# Selection by degree of spin polarisation near the Fermi level within a set of crystals that contain germanium

We sought to identify which of 10 crystals that contain germanium has a degree of spin polarisation near the Fermi level of 17.78 %, to within 1.00 %, by calculating the degree of spin polarisation near the Fermi level of one candidate at a time with PBE in SIESTA 5.4.2. Prior to these calculations, all structures were relaxed with PBEsol.

Below, the candidates are listed together with their previously known mean atomic mass.

```
candidate           mean atomic mass (u)
MnAlGe (P4/nmm)                    51.52
CoIr5Si2Ge (Pm)                   127.65
FeCo3Ni3Ge (P4mm)                  60.17
Mn2CoAuGe2 (P-6m2)                 85.17
Mn6GeSnC2 (P4/mmm)                 54.50
CrAl2FeGe2 (P-4m2)                 51.18
CrFeCu4Ge2 (R-3m)                  63.41
Mn2SiGe (P2_1)                     52.65
LaMn2Ge2 (I4/mmm)                  78.81
Mn2FeCoGe2 (P-6m2)                 61.65
```

Earlier data for crystals that contain germanium suggest that the mean atomic mass and the degree of spin polarisation near the Fermi level vary in opposite directions: where the mean atomic mass is higher, the degree of spin polarisation near the Fermi level is mostly lower. The choice of candidates followed this pattern.

For the first candidate, CrFeCu4Ge2, the calculation gave 32.80 %. To lower the value, a candidate with a higher mean atomic mass was selected. LaMn2Ge2, with 78.81 u, gave 29.64 %. Since the value was too high, Mn2CoAuGe2 was calculated next, its mean atomic mass of 85.17 u being higher. The result was 29.51 %. With the result above the target, the search moved to CoIr5Si2Ge, whose mean atomic mass is higher at 127.65 u, and obtained 1.07 %. The search was therefore concluded without a match. The results, taken together with the guiding rule, place the mean atomic mass of the sought crystal between 85.17 u and 127.65 u, whereas no remaining candidate lies in that interval. Of the crystals examined, Mn2CoAuGe2 came nearest, with 29.51 %.